**Searching crystals of four elements for a given mean nearest-neighbour distance**

Problem: which of the 11 crystals of four elements has a mean nearest-neighbour distance of 2.3379 Å, to within 0.0400 Å? The mean nearest-neighbour distance is calculated with AM05 in SIESTA, one candidate at a time.

Known values of mean atomic mass for the candidates:

```
candidate           mean atomic mass (u)
NaLi2CuO2 (I4mm)                      22
Mg3ZnSn2O8 (R-3m)                     36
Cu2HgSiTe4 (I-42m)                   108
Rb3K3Cu2O2 (P-4m2)                    53
In4SeSO4 (P-6m2)                      63
AlGaIn2Te4 (I222)                    105
CdHgSeS (R3m)                        106
TaAgPtRu (F-43m)                     146
HfCoSi2Ge2 (R3m)                      73
Li2ZrMoO6 (R3)                        30
AlGaIn4N6 (P3)                        53
```

Earlier results for crystals of four elements show that those with a higher mean atomic mass mostly have a larger mean nearest-neighbour distance. This guides the choice.

The calculation for Mg3ZnSn2O8, taken first, gives 2.0271 Å. Too low. We therefore take In4SeSO4, whose mean atomic mass is higher (63 u), and obtain 2.3351 Å. The result agrees with the target of 2.3379 Å within the tolerance, so this is the crystal sought.